The target is a band gap of 2.26 eV for HfTiPb2O6 (Fm-3m), with a tolerance of 0.01 eV. The biaxial strain in the (001) plane is varied, and each setting is calculated with LDA in GPAW. All structures come from an earlier relaxation with PBEsol. Only the values -2.25, -1.5, -0.75 and 0 % can be sampled in the calculations.

The first run, at 0 %, gives 2.36 eV. Run one used the outermost setting, and the value came out too high. The remaining settings are all on one side. The search moved to -0.75 %. This run gave 2.32 eV.

The last step went the right way but not far enough. The next run is at -1.5 %, further on, and gives 2.29 eV. A linear estimate from the last two runs puts the target near -2.25 %. The closest setting is -2.25 %. It gives 2.26 eV. This value is close enough to the target. The search is complete after four runs.